Out of 15 crystals of space group Imm2, one is sought whose formation energy equals -2.9203 eV/atom within 0.1000 eV/atom. The formation energy is computed candidate by candidate with SevenNet-0 in SevenNet 0.13.0. For each candidate, earlier calculations provide the volume per atom. They are summarised below.

```
candidate,volume per atom (Å³)
Sr2ScBiO6,14.6
Ti2NbSnO8,11.6
ZrTi2NbO8,11.8
Cu2GeTe3,27.5
CaMgTi2O6,11.0
ZrHfTiN3,11.3
Na2LiAg2F5,13.6
La2GaNi2As,21.3
ZrHfTi2O8,11.9
Al2In3As4P,26.3
Co3Pd,12.2
GaIn4Sb4As,33.7
Ba3SrBiSb,43.7
TiAu3Pt5,16.3
Nb2CO,11.5
```

Earlier results for crystals of space group Imm2 show that a larger volume per atom mostly goes with a higher formation energy. This trend guides the choice of candidates. The calculation begins with TiAu3Pt5 and yields -0.3123 eV/atom. The target lies below this value. The next crystal should have a smaller volume per atom, and ZrHfTiN3, at 11.3 Å³, is chosen. Its result is -1.7565 eV/atom. The result is above the target. Moving to a smaller volume per atom leads to CaMgTi2O6, whose volume per atom is 11.0 Å³. The calculation gives -3.0145 eV/atom. It meets the target of -2.9203 eV/atom within the tolerance. The search ends after three runs.